Finding the strain along [010] under uniaxial stress that gives AlGaIn2S5O (Cm) a chosen density

For AlGaIn2S5O (Cm), I searched for the strain along [010] under uniaxial stress that gives a density of 4.353 g/cm³ within 0.004 g/cm³, using calculations with r2SCAN in VASP 6.6.1. The settings available to me were -3.6, -2.4, -1.2 and 0 %, and no others.

I began with a run at 0 %, which gave 4.329 g/cm³. The value so far was too low. Since stretching a crystal usually lowers its density, I moved to -2.4 %, which gave 4.385 g/cm³.

A linear estimate from the last two runs put the target at about -1.0 %. I could not use that value exactly, so I ran -1.2 % instead and obtained 4.356 g/cm³. Because this result is within the tolerance of the target, I did not need any further runs.